### Screening crystals that contain tungsten by longitudinal speed of sound

Among 11 crystals that contain tungsten, we look for one with a longitudinal speed of sound of 4.592 km/s, within 0.070 km/s. We calculate candidates one by one with PET-OMAD-S in UPET.

The table lists the volume per atom of every candidate, taken from earlier calculations.

```
candidate         volume per atom (Å³)
KW3 (Fm-3m)                      17.14
ZnWPb2O6 (Fm-3m)                 12.69
TiTa2W2C5 (C2/m)                 10.46
TaW7 (Pm-3)                      16.18
Nb3W2 (Fmmm)                     16.75
ZrTaWC3 (P3m1)                   11.19
HfTaWN3 (P3m1)                   10.55
NbW4 (I4/mmm)                    16.04
HfW3C4 (P-43m)                   13.29
ZrW3N4 (Pm-3m)                   10.38
CrW3 (Fm-3m)                     14.70
```

Earlier results on crystals that contain tungsten point to a trend: where the volume per atom is larger, the longitudinal speed of sound is mostly lower. This trend guides the choice. The first candidate is ZrTaWC3. It gives 6.477 km/s. That is too high, so we turn to a crystal with a larger volume per atom: KW3, with 17.14 Å³. It gives 3.942 km/s. Joining the last two results with a straight line, we expect the target near a volume per atom of 15.61 Å³. The nearest candidate left is NbW4, with 16.04 Å³. It yields 4.821 km/s. A straight line through the last two results puts the target at a volume per atom of about 16.33 Å³. Of the candidates left, TaW7 comes nearest (16.18 Å³), and it gives 4.881 km/s. Contrary to the rule of thumb, TaW7 takes us further from the target. Clearly, the volume per atom is not all that counts. Since the value lies above the target, we move to a larger volume per atom and take Nb3W2, at 16.75 Å³. It yields 4.596 km/s. So this is the crystal we want. The search takes five runs in total.